Aim: find the pressure at which the density of Ga4Sb3As (Cm) reaches 5.690 g/cm³, within 0.009 g/cm³. Calculations with LDA in SIESTA 5.4.2 answer this. The choice of setting is limited to 0, 0.5, 1, 1.5 and 2 GPa.

First run at 0.5 GPa. Result: 5.638 g/cm³.

The value so far is too low. Since pressure raises the density, the next setting is 1.5 GPa. It gives 5.729 g/cm³.

A linear estimate from the last two runs gives about 1.07 GPa. The run is made at 1 GPa, the nearest setting. Result: 5.684 g/cm³.

The target 5.690 g/cm³ is met within the tolerance. The search ends here.